Finding the biaxial strain in the (010) plane that gives SnSiO4 (Cmmm) a target band gap

The target here is a band gap of 1.677 eV for SnSiO4 (Cmmm), accepted within 0.040 eV. Runs at different values of the biaxial strain in the (010) plane are calculated with PW91 in SIESTA 5.4.2 until one meets it. Only the settings -1.5, -0.75, 0, +0.75 and +1.5 % can be computed.

At 0 %, the first calculation gives 1.319 eV.

The result lies below the target. With only one run, the direction is not yet known, so the next run is placed at −1.5 %. It gives 1.680 eV.

With this result inside the tolerance, the workflow stops, having used two runs in total.

If the results are interpolated, the setting for exactly 1.677 eV comes out at about −1.488 %.